The task is to find the thickness of a hydrogen-capped film with (10-10) faces that brings the electron affinity of SiC (wurtzite) to 2.180 eV, within 0.040 eV. Each run uses r2SCAN+rVV10 in VASP 6.6.1. The geometries rest on a prior relaxation with PBE, a different method from the one used for the values. Only the settings 5.4, 8, 10.7 and 13.4 Å are available for this search.

At 8 Å, the first calculation gives 1.834 eV. Too low so far. Since one run cannot show the direction, the search tries 5.4 Å next, which gives 1.446 eV. The step went the wrong way, so the run at 10.7 Å, on the other side, follows and gives 2.039 eV. The direction is right, the step too small. The next run, at 13.4 Å, gives 2.157 eV. The value falls within the tolerance of the target, which ends the search.